The runs below search for the thickness of a film with (100) faces that gives TiWO5 (Pmn2_1) a minimum direct gap of 2.686 eV, allowing 0.050 eV either way. They were done with PBE in VASP. Within this data set, results can only be looked up at 3.8, 5.7, 7.6 and 9.5 Å.

The first run, at 7.6 Å, gives 2.340 eV. The result lies below the target. To learn which way to go, a second run is made at 5.7 Å, giving 2.490 eV.

That moved toward the target without reaching it. Going further, to 3.8 Å, gives 2.670 eV. Since this falls within the tolerance, the search is complete.